The task is to find which of 11 crystals of space group I-4m2 that contain nitrogen has a formation energy of -1.66 eV/atom, within 0.07 eV/atom. We calculate the formation energy for one candidate at a time with PBE in CP2K 2026.2. The table below lists the volume per atom of each candidate, taken from earlier calculations.

```
candidate	volume per atom (Å³)
Al2GaP2N	16.8
AlGa2In2N5	13.2
Al2InN3	12.3
Y2AlGa2N5	14.1
Sc2AlGa2N5	12.7
ZrHfTi2N4	10.8
In3SbN2	22.0
In3AsN2	20.2
ZrSeSN2	16.4
TiSeSN2	14.8
HfSeSN2	16.0
```

The choice is guided by what earlier results show for crystals of space group I-4m2 that contain nitrogen: where the volume per atom is larger, the formation energy is mostly higher as well. First we calculate ZrSeSN2 and get -0.09 eV/atom. To bring the result down, we choose ZrHfTi2N4, whose volume per atom of 10.8 Å³ is smaller. Its result is -1.81 eV/atom. A straight line through the last two results puts the target at a volume per atom of about 11.3 Å³. Among the remaining candidates, Al2InN3 comes nearest (12.3 Å³), and it gives -0.87 eV/atom. The search stops here with no hit. Judging from the results and the selection rule, the volume per atom of the wanted crystal should lie between 10.8 Å³ and 12.3 Å³, and no candidate left on the list has a volume per atom in that window. For reference, the nearest value came from ZrHfTi2N4: -1.81 eV/atom.